Which of 14 crystals of 5 elements has an effective hole mass of 0.804 mₑ, within 0.070 mₑ, is determined with mBJ in VASP 6.6.1, the effective hole mass being calculated for one candidate at a time. Relaxation of the structures had been carried out beforehand with r2SCAN. The candidates are listed below together with their band gap, taken from earlier calculations.

```
candidate             band gap (eV)
ZnCdSn2As2P2 (P1)              0.91
NaLaZrHfO6 (I-4)               4.16
ZnCd3Si2Ge2O12 (P1)            3.79
Al5In3Sb3As2P3 (Pm)            0.73
La2Sc8AlInN12 (C2/m)           1.58
AlGaCu2Te2Se2 (C2)             1.21
LaLuScAlO6 (R3)                4.37
Al3GaIn2SbAs5 (Cm)             1.30
Mg2GeSnAsP3 (P1)               2.12
ZrTiSnPb3O9 (Cm)               3.35
Zn3CdHg2Se3S3 (Cm)             1.31
ScAlSnPbO6 (R3)                3.45
Mg2GeSnAs2P2 (C2)              1.91
Y6Sc4GaInN12 (C2/m)            1.43
```

Among crystals of 5 elements, a larger effective hole mass is mostly seen where the band gap is larger, according to earlier results. This guides the selection.

As the first candidate, Mg2GeSnAs2P2 is calculated, and its effective hole mass comes out as 0.371 mₑ.

This is too low, so a crystal with a larger band gap is taken next: Mg2GeSnAsP3, with 2.12 eV. It gives 0.383 mₑ.

As the value is too low, ZrTiSnPb3O9 is calculated next, its band gap being larger at 3.35 eV. The result is 0.839 mₑ.

This crystal matches the target of 0.804 mₑ, and the search is stopped.